Using PBE in VASP, we look for the pressure that brings the lattice parameter a of Si2N2O (Cmc2_1) to 8.64 Å, within 0.02 Å. Here the calculation accepts only a few settings, namely 0, 5, 10 and 15 GPa.

At 0 GPa, our first run yields 8.97 Å. The value so far is too high. Since pressure usually shortens the lattice parameters, we move to 10 GPa, which gives 8.75 Å.

If we draw a straight line through the last two results, it hits the target near 15.0 GPa. At 15 GPa, the nearest setting, we obtain 8.63 Å. We are now within the tolerance, so no further run is needed. The search takes three runs in total.